# Finding the biaxial strain in the (001) plane that gives AlInSbP (Pmm2) a wanted density

The question here concerns AlInSbP (Pmm2): what biaxial strain in the (001) plane brings its density to 4.41 g/cm³, give or take 0.01 g/cm³? Calculations with PET-OMat-S, carried out in UPET, provide the answer. The calculations, however, can only be carried out at -2, -1, 0, +1 and +2 %, and at no other settings.

A first calculation at 0 % returns 4.37 g/cm³.
The result up to this point is too low. It is known that stretching a crystal usually lowers its density, so the setting has to be shifted accordingly, and with -1 % the calculation gives 4.41 g/cm³.
This lies within the tolerance of the target, so the search ends here.